Sought is the pressure at which CaClF (P4/nmm) has a volume per atom of 15.7 Å³ (within 0.1 Å³). Calculations with PBEsol in Quantum ESPRESSO 7.5 are used for this. No settings other than 0, 2, 4 and 6 GPa are accessible for the runs.

A starting run at 6 GPa yields 15.3 Å³. Because pressure lowers the volume per atom, a value that is too low indicates on which side the next setting should lie. The setting 4 GPa was taken and yielded 15.7 Å³. The result lies close enough to the target, and no further runs are needed. In total, two runs were made.